For GaIn3Se2S2 (R3m), the question was which biaxial strain in the (0001) plane would bring the volume per atom to 25.912 Å³, within 0.030 Å³. Runs with PBE+D3(BJ) in VASP were made to settle it. Only -1.5, -1, -0.5 and 0 % were open to calculation, so the answer had to be chosen from among these values.

We began at 0 % and obtained 26.468 Å³.

The result so far was too high. Since stretching a crystal usually gives it more volume, the next run used −0.5 %, which gave 26.270 Å³.

The linear estimate from the last two runs was about −1.40 %. The closest setting available was −1.5 %, and it gave 25.915 Å³.

This was within the tolerance of the target, and the search ended after three runs.